At which biaxial strain in the (001) plane does the volume per atom of Cu2ZnSnS4 (I-4) come to 20.085 Å³, within 0.020 Å³? Calculations with PET-OMat-S in UPET answer this. Runs are possible at -2.4, -1.6, -0.8 and 0 % only.

The search begins at 0 %, which yields 20.341 Å³.

The value so far is too high. Since stretching a crystal usually gives it more volume, the search moves to -1.6 %, which gives 20.084 Å³.

This result is close enough to 20.085 Å³, and the search ends after two runs.

An interpolation between the runs puts the exact value of 20.085 Å³ near -1.594 %.